The aim is to find the biaxial strain in the (001) plane at which the in-plane stress of MgAlMo4 (C2/m) reaches 5.210 GPa, within 0.600 GPa. Calculations with PBEsol in VASP answer this. Calculations could be carried out at -2.4, -1.2, +1.2 and +2.4 % and at no other settings.

A first calculation at -1.2 % returns -3.008 GPa. The value obtained so far is too low. Since more stretching needs more tensile stress, the search moves to +2.4 %. This run gives 5.445 GPa. This is close enough to the target value of 5.210 GPa. The search therefore ends. By interpolation, the setting for exactly 5.210 GPa is about +2.30 %.